### Hunting through crystals of space group R3m that contain oxygen for a target band gap

My aim was a crystal with a band gap of 4.857 eV, within 0.100 eV, chosen from 9 crystals of space group R3m that contain oxygen. I calculated each candidate's band gap in turn with G0W0@PBE in VASP 6.6.1. I used crystal structures that had already been relaxed with PBEsol. The table gives the mean atomic mass of each candidate, which I knew beforehand:

| candidate | mean atomic mass (u) |
|---|---|
| HfTiPb2O6 | 74 |
| ZrGe2SnO6 | 45 |
| PbTiO3 | 61 |
| SrHfO3 | 63 |
| RbClO3 | 34 |
| KCNO | 20 |
| Sc2O3 | 28 |
| ScZnGaO4 | 35 |
| ZrHfSn2O6 | 60 |

For crystals of space group R3m that contain oxygen, earlier results show a clear tendency: a higher mean atomic mass mostly comes with a smaller band gap. I let this guide the choice. I started with ScZnGaO4, which gives 4.245 eV. Falling short of the target, I turned to a crystal with a lower mean atomic mass, Sc2O3 at 28 u. It gives 4.869 eV. That meets the target of 4.857 eV, so this crystal is the one.